At which biaxial strain in the (001) plane does the density of KLaRu2O6 (Amm2) come to 6.365 g/cm³, within 0.010 g/cm³? This question is answered here with PBEsol calculations in VASP 6.6.1. Only the settings 0, +1.2, +2.4 and +3.6 % were available for the runs.

A first run was made at 0 % and gave 6.582 g/cm³. Physics gives a clear hint here: stretching a crystal usually lowers its density. With the value too high, the next setting to try was +1.2 %, and it produced 6.507 g/cm³.

A straight line through the last two runs reaches the target at about +3.5 %, so the next run was made at the nearest available setting, +3.6 %, which gives 6.358 g/cm³. As this falls within the allowed deviation from 6.365 g/cm³, the search stopped here, having taken three runs in total.